This section searches 12 crystals of space group Amm2 for one with a longitudinal speed of sound of 3.91 km/s, to within 0.10 km/s. Candidates are calculated one at a time with PET-OMat-S in UPET.

For each candidate, the volume per atom is already known from earlier calculations. These values are listed below.

```
candidate,volume per atom (Å³)
GaIn3As4,28.19
HfTi3N2,13.24
TiNbSi4,14.72
Fe2Ni4PdPt,12.38
Co4Ru2WMo,12.45
MgZnCd2Se4,27.49
Ni2CuAg3Sn2,16.36
Zr2CoAg,18.59
MnWB2,9.52
TaNb4N5,11.08
TiWSi4,14.17
TiCo4Ir2W,12.71
```

Earlier results suggest a useful rule for crystals of space group Amm2: where the volume per atom is larger, the longitudinal speed of sound is mostly lower. The search followed this rule in choosing candidates. The first calculation is made for Fe2Ni4PdPt and gives 5.04 km/s. With the result too high, Zr2CoAg is chosen next for its larger volume per atom of 18.59 Å³. It gives 4.28 km/s. This is too high, so a crystal with a larger volume per atom is tried next: MgZnCd2Se4, whose volume per atom is 27.49 Å³. It gives 3.86 km/s. This crystal is therefore the one that was sought, found after three runs.